At which pressure does the lattice parameter a of ZnSe (rock salt) reach 5.235 Å, within 0.007 Å? rSCAN calculations in VASP answer this. No setting other than 0, 2, 4 and 8 GPa can be run.

At 0 GPa, the first run yields 5.316 Å. So far the result is too high. Because pressure usually shortens the lattice parameters, the search moves to 2 GPa. The result there is 5.275 Å. Drawing a straight line through the last two points puts the target near 4.0 GPa. At 4 GPa, the nearest available setting, the value is 5.237 Å. This meets the target: at 4 GPa, the value is 5.237 Å, after three runs.